Our task is to find the biaxial strain in the (0001) plane for which the density of ZnCo (WC type) comes to 8.669 g/cm³, allowing a deviation of 0.020 g/cm³. The calculations are done with PBEsol in VASP 6.6.1. Runs were not possible at arbitrary settings. We could use 0, +0.75, +1.5 and +2.25 % and no others.

At +2.25 %, the starting point, the calculation yields 8.621 g/cm³. The result so far is too low. Since stretching a crystal usually lowers its density, the next setting should lie on the side that corrects this, so we ran +0.75 %, which gave 8.797 g/cm³.

Assuming the result changes linearly through the last two runs, the target lies at about +1.84 %. Using the nearest possible setting, +1.5 %, we obtain 8.708 g/cm³. No available setting gives a result within the tolerance. The neighbouring settings +1.5 % and +2.25 % bracket the target of 8.669 g/cm³, yet both miss it. Of the two, +1.5 % comes closest, at 8.708 g/cm³. Interpolating linearly between them, we would expect the target near +1.84 %.